Identification of a crystal with a given formation energy from among crystals of space group C222

Using PBEsol in Quantum ESPRESSO, the formation energy is calculated for one candidate after another, in order to find which of 12 crystals of space group C222 reaches -2.9437 eV/atom within 0.1000 eV/atom.

The table below lists the mean atomic mass of each candidate, which is already known.

```
candidate      mean atomic mass (u)
In4Cu2AsPSe4                     84
Cs3Zr3CuAu2N6                    81
Ga4Cu2AsPSe4                     69
Zr2HfSiO8                        43
Ti3VO8                           27
Al8Cu3Pt                         50
TiV2Si6                          35
Al4Cu2AsPSe4                     55
Ti2MoSi6                         40
GaInSb2                         107
Ti4GeSnO12                       32
Zn2BeF6                          28
```

Earlier results for crystals of space group C222 show that those with a higher mean atomic mass mostly have a higher formation energy. This guides the choice of candidates.

The first candidate is Zn2BeF6, whose formation energy comes out as -2.5163 eV/atom.

The result lies above the target. The next choice is therefore Ti3VO8, whose mean atomic mass of 27 u is lower. Its result is -2.9466 eV/atom.

The search is thus complete: this crystal meets the requirement within the tolerance.